# The effective hole mass of crystals that contain bismuth: a targeted screening

The task is to find, among 11 crystals that contain bismuth, a crystal with an effective hole mass of 0.427 mₑ to within 0.090 mₑ. Each candidate is calculated in turn with LDA in CP2K. The crystal structures used here had been relaxed beforehand with a different method, PBE. The table below gives the band gap of each candidate, taken from earlier calculations.

| candidate | structure | band gap (eV) |
|---|---|---|
| Na2AgBi3S6 | C2/m | 0.62 |
| Ti3Bi4O12 | C2/m | 1.53 |
| ScAlBi2O6 | R3 | 2.89 |
| BiSbTe2S | C2/m | 0.34 |
| Ca2VBiO6 | I4/m | 0.68 |
| AlFe2BiO6 | R3 | 0.60 |
| Na2Bi2TeS3 | Cm | 0.90 |
| KTi2BiO6 | Amm2 | 2.43 |
| InBiTeS2 | Imm2 | 1.05 |
| Ga6BiPO14 | R3m | 0.79 |
| MgSnBi2O6 | Cm | 2.34 |

For crystals that contain bismuth, earlier results indicate that the effective hole mass is mostly larger where the band gap is larger, and the search made use of this.

The first candidate is KTi2BiO6, whose effective hole mass comes out as 1.571 mₑ.

This is too high, so a crystal with a smaller band gap comes next: Ti3Bi4O12, whose band gap is 1.53 eV. It gives 1.651 mₑ.

The result for Ti3Bi4O12 runs against the rule of thumb and away from the target, indicating that the band gap does not fully determine it. The search proceeds. With the result too high, the search moves to Na2AgBi3S6, whose band gap of 0.62 eV is smaller, and obtains 0.453 mₑ.

That places it within the tolerance, and the search concludes after three runs.